## Finding a target band gap within crystals that contain fluorine

Among 11 crystals that contain fluorine, we look for a band gap of 6.041 eV, allowing a tolerance of 0.200 eV. The band gap is computed with LDA in VASP, one candidate at a time. Prior to these calculations, the structures were relaxed with PBEsol. The table below lists the known mean atomic mass of every candidate.

```
candidate   structure  mean atomic mass (u)
PdF2         P4_2/mnm                 48.14
BaCdAsF        P4/nmm                 85.92
PbF2             Pnma                 81.73
InOF             R-3m                 49.94
MgF2         fluorite                 20.77
Ba3Sc2O5F2     I4/mmm                 51.66
MgZrF6            R-3                 28.69
TlHClF           Ima2                 64.96
LiHg5O3F5         R3m                 82.35
CdSnF6            R-3                 43.14
CsKPdF6         F-43m                 43.60
```

Among crystals that contain fluorine, a higher mean atomic mass has mostly gone together with a smaller band gap in earlier results, and the choice of candidates is guided by this.

1. For InOF, the first candidate, the band gap comes out as 1.383 eV.
2. With the result below the target, we continue with MgF2, whose mean atomic mass is lower at 20.77 u. It gives 6.127 eV.

The search thus ends with this crystal, which meets the target within the tolerance.